# Selecting from crystals of three elements by maximum zone-centre phonon frequency without LO shift

Calculations with MACE-MPA-0 in MACE 0.3.16 were run on 8 crystals of three elements, one at a time, to find one whose maximum zone-centre phonon frequency without LO shift reached 600.0 cm⁻¹ within 20.0 cm⁻¹.

The mean nearest-neighbour distance of each candidate was already known from earlier calculations:

| candidate | mean nearest-neighbour distance (Å) |
|---|---|
| ThP2C (R-3m) | 1.99 |
| MnAl2B6 (C2/m) | 1.90 |
| FeCoPt2 (I-4m2) | 2.67 |
| Hf5SnN8 (R-3m) | 2.11 |
| NbV4N5 (R-3m) | 2.05 |
| NiCuSn2 (P3m1) | 2.59 |
| HfNi2Si (Pmma) | 2.44 |
| Na5In3O4 (Cmmm) | 2.27 |

Guide for the choice: in earlier results for crystals of three elements, those with a larger mean nearest-neighbour distance mostly had a lower maximum zone-centre phonon frequency without LO shift. The first crystal calculated was FeCoPt2, with a result of 181.3 cm⁻¹. Since the value was too low, the next candidate needed a smaller mean nearest-neighbour distance. Hf5SnN8, at 2.11 Å, was run and gave 683.4 cm⁻¹. From a straight line through the last two points, the target lay at a mean nearest-neighbour distance of about 2.20 Å. Na5In3O4, at 2.27 Å, was the closest match left, and it gave 387.1 cm⁻¹. The search ended without a match. The results so far and the rule guiding the search indicated that the wanted crystal should have a mean nearest-neighbour distance between 2.11 Å and 2.27 Å, but none of the untried candidates fell in that range. The closest result was that of Hf5SnN8, at 683.4 cm⁻¹.